Data for TaCr2 (P6_3/mmc): density against share of Ta replaced by Nb

Calculations with MACE-MPA-0 in MACE were used to determine the share of Ta replaced by Nb at which the density of TaCr2 (P6_3/mmc) reaches 8.9 g/cm³, within 0.2 g/cm³. No settings other than 0, 25, 50, 75 and 100 % were considered in the calculations.

At 50 %, the first run yields 9.5 g/cm³. The result lies above the target. To find the direction, a second run is performed at 0 %, which yields 11.3 g/cm³. A straight line through the last two runs reaches the target at about 67 %. The nearest available setting is 75 %, which gives 8.6 g/cm³. Between the neighbouring settings 50 % and 75 % the result passes through the target 8.9 g/cm³, but neither setting gives a value within the tolerance. A straight line through the two results meets the target at about 67 %. The closer setting is 75 %, with 8.6 g/cm³.